Among 13 crystals that contain gallium, one with a band gap of 0.9 eV is sought. The tolerance is 0.1 eV. Calculations run one by one with VASP 6.6.1 and rSCAN.

The table below lists one value per candidate. That value is the formation energy, taken from earlier calculations.

\begin{tabular}{lrr}
\hline
candidate & structure & formation energy (eV/atom) \\
\hline
GaBP2 & P-4m2 & -0.271 \\
Sc3GaN4 & Pmmm & -1.675 \\
Al3GaP4 & P-43m & -0.703 \\
GaAs & wurtzite & -0.449 \\
GaIn2Sb2P & P3m1 & -0.236 \\
AlGaInSb3 & P3m1 & -0.231 \\
Ga4As3P & Cm & -0.470 \\
LiGaAg2 & Heusler & -0.202 \\
AlGaBiAs & Pmm2 & -0.203 \\
Na2AlGaO4 & C2/m & -2.469 \\
YGa2N3 & P-3m1 & -0.681 \\
GaInBi2O6 & P-6m2 & -1.573 \\
ScAlGaInN4 & Pm & -1.014 \\
\hline
\end{tabular}

This search draws on earlier results for crystals that contain gallium. In those, the band gap was mostly smaller when the formation energy was higher. The next candidate is chosen accordingly. For GaInBi2O6, the first candidate, the band gap is 1.6 eV. The value is too high. The search moves to a higher formation energy. For ScAlGaInN4, with -1.014 eV/atom, the result is 2.2 eV. The calculation for ScAlGaInN4 did not bring the target closer. Clearly the formation energy does not decide alone. The search continues. To bring the value down, the next candidate is GaBP2, with a higher formation energy, namely -0.271 eV/atom. Its result is 0.7 eV. The linear estimate from the last two results is a formation energy of roughly -0.370 eV/atom. GaAs, with -0.449 eV/atom, is the closest of those left, and its result is 0.9 eV. This result meets the target of 0.9 eV. The search ends with this crystal.